**Biaxial strain in the (0001) plane as a means of adjusting the volume per atom of Os (hcp)**

The aim was to find the biaxial strain in the (0001) plane that brings the volume per atom of Os (hcp) to 13.99 Å³, within 0.03 Å³. The calculations used optB86b-vdW in VASP 6.6.1. The accessible settings are restricted to -1.6, -0.8, 0, +0.8 and +1.6 %.

We started at 0 % and obtained 14.17 Å³. So far the result is too high. It is known that stretching a crystal usually gives it more volume. The search therefore moves to -1.6 %. There the value is 13.83 Å³. The last two runs define a straight line that meets the target at roughly -0.85 %. The nearest setting we could use was -0.8 %, and it gave 14.00 Å³. The run at -0.8 % gave 14.00 Å³, which meets the target of 13.99 Å³. The search took three runs.